Here I looked for the biaxial strain in the (001) plane that gives Al3Ga2In3P8 (Cm) an in-plane stress of -2.54 GPa, allowing a deviation of 0.20 GPa. All runs used PBEsol in VASP. Since the calculations can only be done at -1.5, -0.75, +0.75 and +1.5 %, the question really comes down to which of these settings gets closest.

At +1.5 %, the starting point, the result is 2.27 GPa. The current result is too high, and more stretching needs more tensile stress. Putting those two together, the next setting to try was +0.75 %. It gave 1.15 GPa.

Drawing a straight line through the last two results puts the target at roughly -1.72 %. The closest setting I could use is -1.5 %, and it gives -2.44 GPa. That is within the tolerance, so the search stops here.

So you can follow the steps, I have put all the runs in a table in the order they were made.

```
strain (%)  in-plane stress (GPa)
1.5                          2.27
0.75                         1.15
-1.5                        -2.44
```